### Finding the biaxial strain in the (110) plane that gives InSb (zinc blende) the wanted maximum zone-centre phonon frequency without LO shift

Let's find which biaxial strain in the (110) plane brings the maximum zone-centre phonon frequency without LO shift of InSb (zinc blende) to 179.70 cm⁻¹, within 0.40 cm⁻¹. The calculations use LDA in SIESTA. Runs exist for -1, 0, +1 and +2 %. Those are the only settings we can pick from.

Starting at +1 %, the result is 182.21 cm⁻¹.

That's too high, but one run doesn't tell us which way to go, so we try −1 % next. It gives 187.96 cm⁻¹.

A straight line through the last two results hits the target at roughly +1.9 %. The nearest setting to that is +2 %, which gives 179.75 cm⁻¹.

So the result falls within the tolerance, and the search is finished after three runs.